The band gap of MoSeS (Cm) should come to 0.55 eV, within 0.01 eV. Calculations in GPAW 26.7.0 with PBE+D3(BJ) show at which pressure this happens. Runs are possible only at 0, 0.5, 1, 1.5 and 2 GPa.

A run at 0 GPa opens the search with 0.68 eV. The first run uses the setting at one end of the range and gives a value that is too high. Only settings on one side remain, so 0.5 GPa comes next. It gives 0.64 eV.

The linear estimate from the last two runs is about 1.62 GPa. We run at 1.5 GPa, the closest available setting, and get 0.58 eV. A straight line through the last two runs reaches the target near 2.00 GPa. The nearest available setting is 2 GPa, which gives 0.55 eV. This lies within the tolerance, so the search ends after four runs.